Our task concerns SnC (P6_3mc). We look for the strain along [0001] under uniaxial stress at which its minimum direct gap is 0.731 eV, within 0.010 eV. The calculations use PBE and run in GPAW 26.7.0. Only the following settings can be chosen for a run: -1.2, 0, +1.2 and +2.4 %.

First we try 0 %. We obtain 0.699 eV. The target is higher than this. With only one run, the direction is unknown. So we also calculate at −1.2 %, which yields 0.730 eV. That is what we wanted. The target of 0.731 eV is reached within the tolerance, and the search ends after two runs.